The aim is to find, among 9 crystals of four elements, one whose band gap comes to 1.15 eV, within 0.10 eV. I ran PBE in CP2K for one candidate at a time. The table below gives the known mean atomic mass of every candidate.

```
candidate   structure  mean atomic mass (u)
MgZnSn2O6      Pmc2_1                 42.31
Ba2NbBiO6        Amm2                 67.25
BaZr3Pb2O9       Amm2                 64.63
HfTiPb2O6        P4/m                 73.68
In4BAs2P3         R3m                 71.29
YSc2In3N6        C2/m                 50.61
Mg4ZrHfO8        C2/m                 35.35
CdRuBiP           R3m                113.36
TiTaCoRu         P4mm                 97.20
```

Among crystals of four elements, the earlier calculations mostly pair a higher mean atomic mass with a smaller band gap. I applied this rule only to crystals of four elements when choosing the next candidate. The first candidate was BaZr3Pb2O9. Its band gap came out as 3.18 eV. That is too high, so I moved to a crystal with a higher mean atomic mass: CdRuBiP, at 113.36 u. It gave 0.00 eV. Following a straight line through the last two results leads to a mean atomic mass of about 95.74 u. I ran TiTaCoRu, the nearest remaining candidate at 97.20 u, and obtained 0.00 eV. That is too low, so I moved to a crystal with a lower mean atomic mass: HfTiPb2O6, at 73.68 u. It gave 2.16 eV. The search ended with no crystal found. From the rule I followed and the values collected so far, I expected the mean atomic mass of the wanted crystal to fall between 73.68 u and 97.20 u. No candidate left untried has a mean atomic mass in that interval. Of the crystals I did compute, HfTiPb2O6 came closest, with 2.16 eV.